For TiNbSiGe (Pmmm), we search for the pressure that brings the Fermi velocity to 4.64 ×10⁵ m/s. A result within 0.01 ×10⁵ m/s counts as a match. The method is PBE, and the program is Quantum ESPRESSO. Only the following settings are possible for the runs: 0, 2.5, 5 and 10 GPa.

We start at 0 GPa. The result is 4.60 ×10⁵ m/s. The search started at one end of the range, and the result was too low. That leaves only the settings on one side. I chose 2.5 GPa for the next run. The result was 4.63 ×10⁵ m/s. This is within the tolerance, and the search is finished.